Searching crystals that contain fluorine for a wanted mean nearest-neighbour distance

In this part we want to find which of 9 crystals that contain fluorine has a mean nearest-neighbour distance of 2.12 Å, within 0.04 Å. The mean nearest-neighbour distance is calculated for one candidate at a time with PBE+D4 in VASP.

We already have the mean atomic mass for all candidates. It is given in the following table.

```
candidate           structure  mean atomic mass (u)
RbCdF3       cubic perovskite                    51
AgHF2                    R-3m                    37
Na6Se2ClO8F             Fm-3m                    27
SrF2                 fluorite                    42
NaHF2                    R-3m                    15
CsCdF3       cubic perovskite                    60
KCdF3        cubic perovskite                    42
Na6S2ClO8F              Fm-3m                    21
Na6Te2ClO8F             Fm-3m                    32
```

To pick candidates, we used a trend from earlier results for crystals that contain fluorine. There, a higher mean atomic mass mostly comes with a larger mean nearest-neighbour distance. We started with Na6Se2ClO8F, which gives 1.98 Å. That falls short of the target. Moving to a higher mean atomic mass, we tried Na6Te2ClO8F at 32 u, which gives 2.09 Å. This crystal fits the target of 2.12 Å, and the search ends after two runs.